For TiVSi4 (P2/c), the strain along [100] under uniaxial stress is varied until the density reaches 4.381 g/cm³ within 0.004 g/cm³, with each run calculated by r2SCAN in VASP. At settings other than -2, -1, 0, +1 and +2 %, no runs could be done.

The search begins at 0 %, and the result there is 4.422 g/cm³. Up to this point the value was too high. It is known that stretching a crystal usually lowers its density, so the search moved to +1 % and obtained 4.401 g/cm³.

A linear estimate based on the last two runs points to about +2.0 %. We therefore run at +2 %, the closest available setting, and obtain 4.380 g/cm³. This is within the tolerance, so the search ended after three runs.